Target: a mean nearest-neighbour distance of 2.1257 Å for Ba2TiSnO6 (Amm2), within 0.0004 Å, set by biaxial strain in the (001) plane. Runs use PBEsol in Quantum ESPRESSO. The accessible settings are limited to -1, -0.5, 0, +0.5 and +1 %.

The search begins at 0 %, giving 2.1214 Å.
Because stretching a crystal usually moves its atoms apart, a value that is too low calls for a move to +0.5 %. That setting gives 2.1249 Å.
The last step fell short in the right direction, so +1 %, further on, comes next: 2.1259 Å.
The target 2.1257 Å is met within the tolerance, which ends the search after three runs.

The runs above are tabulated in the order made.

<table>
<tr><th>strain (%)</th><th>mean nearest-neighbour distance (Å)</th></tr>
<tr><td>0</td><td>2.1214</td></tr>
<tr><td>0.5</td><td>2.1249</td></tr>
<tr><td>1</td><td>2.1259</td></tr>
</table>